Search over biaxial strain in the (001) plane for a wanted in-plane stress of GdRu2Ge2 (I4/mmm)

The in-plane stress of GdRu2Ge2 (I4/mmm) is to reach 1.8 GPa within 0.2 GPa. The biaxial strain in the (001) plane needed is found by calculations with SevenNet-0 in SevenNet. The available settings are limited to -1, -0.5, +0.5 and +1 %.

At −1 %: −1.8 GPa.
+0.5 % comes next, because the value is too low and more stretching needs more tensile stress. It yields 1.0 GPa.
A straight line through the last two runs reaches the target at about +0.93 %. The nearest available setting, +1 %, gives 1.9 GPa.
That matches 1.8 GPa within tolerance, and the search stops here, after three runs.

Below are all runs, in the order they were made.

| strain (%) | in-plane stress (GPa) |
|---|---|
| −1 | −1.8 |
| 0.5 | 1.0 |
| 1 | 1.9 |